Setting the in-plane stress of Sc4Al3N7 (Immm) through the biaxial strain in the (001) plane

The aim here is to find the biaxial strain in the (001) plane that gives Sc4Al3N7 (Immm) an in-plane stress of -14.22 GPa within 1.00 GPa. All calculations were done with PBEsol in VASP 6.6.1. Only -2.4, -1.2, +1.2 and +2.4 % can be used as settings.

I started at +2.4 %, which gives 11.59 GPa. The value so far is too high. Since more stretching needs more tensile stress, I moved to +1.2 %, which gave 6.04 GPa.

Drawing a straight line through the two most recent results puts the target at roughly -3.2 %. The nearest setting I can use is -2.4 %. It gives -13.64 GPa. The value is within the tolerance, so the search was complete after three runs.

The following table gives the complete sequence of runs described above.

| strain (%) | in-plane stress (GPa) |
|---|---|
| 2.4 | 11.59 |
| 1.2 | 6.04 |
| -2.4 | -13.64 |